## Identifying a crystal with a prescribed band gap among crystals with the zinc-blende structure

To find a crystal among 12 crystals with the zinc-blende structure whose band gap equals 1.851 eV within 0.100 eV, we calculated the band gap candidate by candidate using HSE06+D3(BJ) in VASP. All calculations were performed on structures that had previously been relaxed with PBE.

Each candidate's mean atomic mass was known beforehand and is given in the table below.

```
candidate,mean atomic mass (u)
BAs,42.9
GaBi,139.4
InSb,118.3
CuBr,71.7
HgSe,139.8
AlP,29.0
AlAs,51.0
CuCl,49.5
GaN,41.9
GaP,50.3
AlSb,74.4
CuI,95.2
```

Earlier results for crystals with the zinc-blende structure show that those with a higher mean atomic mass mostly have a smaller band gap, and this trend guided the choice among the candidates.

The first candidate, HgSe, gives a band gap of 0.000 eV.

The value falls short of the target, and we therefore selected CuBr, whose mean atomic mass of 71.7 u is lower. Its calculation gives 2.130 eV.

A straight line through the last two results puts the target at a mean atomic mass of about 80.6 u. Of the candidates left, AlSb comes nearest, with 74.4 u. It gives 1.869 eV.

With agreement within the tolerance, this crystal is the one sought, found after three runs.